Matching a target maximum zone-centre phonon frequency without LO shift among crystals that contain bismuth

Target: a maximum zone-centre phonon frequency without LO shift of 301.3 cm⁻¹, within 7.0 cm⁻¹. Candidates: 13 crystals that contain bismuth. Method: PET-OMat-S in UPET, one calculation per candidate. Earlier calculations already give the mean nearest-neighbour distance of each candidate:

```
candidate	structure	mean nearest-neighbour distance (Å)
HfTiCuBi3	Pmm2	2.93
NbInBi	Cc	2.92
Ca6SnBiN2	Fm-3m	2.66
Mg2CdBi2	P-3m1	3.05
Eu2MnCrBi4	Imm2	3.12
K2Mg2BiSb	P4mm	3.21
V6BiSb	P-6m2	2.58
NiCuSnBi	P3m1	2.59
InNi3AuBi	P3m1	2.66
Li2VBiS6	R-3	2.39
Al3In2Bi5	R3m	2.83
Al2Ga3Bi2Sb3	R3m	2.71
In4BiSb2P	Pmm2	2.79
```

In earlier results for crystals that contain bismuth, a lower maximum zone-centre phonon frequency without LO shift mostly came with a larger mean nearest-neighbour distance, so the mean nearest-neighbour distance serves as a guide. First up is Al3In2Bi5, which gives 270.7 cm⁻¹. That is too low, so a crystal with a smaller mean nearest-neighbour distance is next: Al2Ga3Bi2Sb3, whose mean nearest-neighbour distance is 2.71 Å. It gives 303.8 cm⁻¹. This crystal meets the target, so the search is done.